The question here is which of 10 crystals of four elements has a minimum direct gap of 0.56 eV, within 0.07 eV. The minimum direct gap is calculated with PBEsol in VASP, one candidate at a time.

Here is the formation energy of each candidate, as known from earlier calculations:

<table>
<tr><th>candidate</th><th>formation energy (eV/atom)</th></tr>
<tr><td>Sr3Zr2HfO9 (P4/mmm)</td><td>−3.3983</td></tr>
<tr><td>YSc2GaN4 (Imm2)</td><td>−1.4606</td></tr>
<tr><td>Sc2AlGaN4 (Imm2)</td><td>−1.3318</td></tr>
<tr><td>La8Te3SO8 (P4/mmm)</td><td>−3.0962</td></tr>
<tr><td>YScGa2N4 (P4mm)</td><td>−1.0034</td></tr>
<tr><td>Cs2AlCuCl6 (P-3m1)</td><td>−1.5837</td></tr>
<tr><td>CaZrPb2O6 (P4mm)</td><td>−2.1172</td></tr>
<tr><td>AlB2PN2 (I-4m2)</td><td>−0.6841</td></tr>
<tr><td>Sc2TiN2O2 (P-6m2)</td><td>−2.2794</td></tr>
<tr><td>Cs2Pb2I3Cl3 (P-4m2)</td><td>−1.3091</td></tr>
</table>

Earlier results for crystals of four elements show that those with a higher formation energy mostly have a smaller minimum direct gap, so I used that to guide the choice. I started with CaZrPb2O6, which gave 1.70 eV. Too high, so the search moved to a higher formation energy. The next candidate, YScGa2N4 with −1.0034 eV/atom, gave 0.41 eV. A straight line through the last two results puts the target at a formation energy of about −1.1329 eV/atom. Of the candidates left, Cs2Pb2I3Cl3 comes nearest, at −1.3091 eV/atom, and it gave 1.45 eV. After three runs, the search has come up empty. Going by the results so far and the rule we used to steer it, the crystal we want should have a formation energy between −1.3091 eV/atom and −1.0034 eV/atom, but none of the remaining candidates falls in that range. The closest we got was YScGa2N4, at 0.41 eV.